Here we search 9 crystals that contain hafnium for one with an elastic constant C44 of 94 GPa, accepting a deviation of 3 GPa. The calculations, made one candidate at a time, use MACE-MPA-0 in MACE 0.3.16.

The table below lists the volume per atom of each candidate, as known from earlier calculations.

| candidate | structure | volume per atom (Å³) |
|---|---|---|
| HfIn3N4 | Pm-3m | 12.91 |
| BaSr2Hf3O9 | P4/mmm | 14.42 |
| Zr4HfN5 | I4/m | 12.13 |
| BaSrHfSnO6 | P4/mmm | 14.38 |
| HfWC2 | P4/mmm | 11.34 |
| ZrHf2Ti2N5 | R-3m | 10.97 |
| SrHfSi3O9 | P-6c2 | 14.01 |
| HfCr5CN5 | P3m1 | 8.94 |
| Ba2HfNbO6 | P4/mmm | 14.63 |

Among crystals that contain hafnium, a larger volume per atom has mostly gone together with a lower elastic constant C44 in earlier results. This helps us decide which candidate to try next.

Our starting candidate is ZrHf2Ti2N5, whose elastic constant C44 is found to be 146 GPa. This is too high, so we next choose a crystal with a larger volume per atom: SrHfSi3O9, whose volume per atom is 14.01 Å³. It gives 53 GPa. From a straight line through the last two results we estimate a volume per atom of about 12.67 Å³. The best match among the remaining crystals is HfIn3N4 (12.91 Å³), for which we find 80 GPa. Assuming a straight line through the two most recent points, the target should correspond to a volume per atom of about 12.34 Å³. We therefore calculate Zr4HfN5, whose volume per atom of 12.13 Å³ is closest, and obtain 103 GPa. After four runs, the search can be brought to a close. The results so far, read together with the guiding rule, place the volume per atom of the wanted crystal between 12.13 Å³ and 12.91 Å³. None of the candidates not yet tried lies in this interval. The nearest value obtained was that of Zr4HfN5, at 103 GPa.